# The change in volume per atom of point defects in crystals that contain barium and the choice of one crystal to match a target

The target was a change in volume per atom of 4.201 %, with a tolerance of 0.200 %, and the candidates were 11 point defects in crystals that contain barium. Each run used r2SCAN+SOC in the unnamed code and covered a single candidate.

Each candidate's distance to the site's neighbours had been calculated earlier. The values were as follows.

| candidate | crystal structure | defect | mean distance to neighbours (Å) |
|---|---|---|---|
| BaIn2O4 | P2_1/m | Pb-doped, cell of 28 atoms | 2.3446 |
| BaMoO3 | cubic perovskite | K-doped, cell of 40 atoms | 2.8478 |
| BaTiO3 | P4mm | 25% Sr | 2.8054 |
| BaMgF4 | Cmc2_1 | 12.5% Cl | 2.4319 |
| Ba2SiTe4 | P2_1/m | Sr-doped, cell of 28 atoms | 3.5020 |
| BaSi2 | CdI2 type | 16.7% Sc | 3.0577 |
| Ba3Al3Ga2 | P6_3/mmc | Cu-doped, cell of 32 atoms | 2.4746 |
| BaCu6As2 | P4/mmm | P-doped, cell of 36 atoms | 2.3428 |
| BaY2O4 | spinel | Ca-doped, cell of 56 atoms | 2.3203 |
| BaGa6Ir | P4/mmm | La-doped, cell of 32 atoms | 3.4093 |
| Ba3SiO5 | I4/mcm | S-doped, cell of 36 atoms | 2.1033 |

For point defects in crystals that contain barium, earlier results indicated that a larger distance to the site's neighbours mostly went with a smaller change in volume per atom. We used this to choose among the candidates.

The search started with Ca-doped BaY2O4. Its change in volume per atom was -1.309 %.

The value lay below the target, so the search moved to a smaller distance to the site's neighbours. For S-doped Ba3SiO5, with 2.1033 Å, the calculation gave 4.177 %.

The result was within the tolerance of the target, which identified this crystal as the one sought.